Which of 13 crystals of space group Cm that contain tellurium has a minimum direct gap of 0.63 eV, within 0.03 eV? To find out, the minimum direct gap was calculated for one candidate after another with r2SCAN+D3(BJ) in the unnamed code.

Values of the volume per atom from earlier calculations are available for all the candidates and are listed in the table.

```
candidate     volume per atom (Å³)
In3TeSeS                    31.225
Sb4TeSe5                    28.119
Bi5SbTe9                    34.657
BiSb5Te9                    33.135
Bi3SbTe3Se3                 31.521
Ga3In3TeSe5                 28.017
Sb4Te3Se2S                  29.454
Bi2Sb4Te9                   33.508
Sc2Bi2Te3Se3                30.073
WMoTe4                      25.653
WMoTe2S2                    22.144
Bi3SbTe6                    34.467
Mo3TeSeS4                   19.672
```

For crystals of space group Cm that contain tellurium, earlier results suggest that a larger volume per atom usually goes with a smaller minimum direct gap. This trend helped to decide which candidate to try next. I began with Mo3TeSeS4, which gives 1.50 eV. As this is too high, a crystal with a larger volume per atom was needed, and Sc2Bi2Te3Se3, at 30.073 Å³, gives 0.71 eV. The last two results give a linear estimate of about 31.126 Å³ for the volume per atom. Among those left, In3TeSeS comes nearest at 31.225 Å³, and its result is 0.91 eV. Contrary to the rule of thumb, In3TeSeS is further from the target, so other factors besides the volume per atom must play a part. The search continues. Since the result is too high, I moved to Bi5SbTe9, whose volume per atom is larger at 34.657 Å³, and this gives 0.64 eV. As this falls within the tolerance, this crystal is the one sought, and no further crystals were examined.